You wanted to know at which pressure WSe2 (2H-MoS2 type) has a width of the top valence band of 1.44 eV, to within 0.03 eV. I ran PBE+D3(BJ) in the unnamed plane-wave code at several settings to find out. Only -2, 0, 0.3, 7.5 and 10 GPa are available as settings for these runs.

First I tried −2 GPa and got 1.39 eV. Because the starting run was at the edge of the settings and fell short, the candidates narrowed to one side. Running 0 GPa gave 1.52 eV. Neither of the adjacent settings −2 GPa and 0 GPa gets within the tolerance, although 1.44 eV lies between what they give. The best of them is −2 GPa, with 1.39 eV. By linear interpolation the target would be reached at about −1.23 GPa, which is not one of the available settings.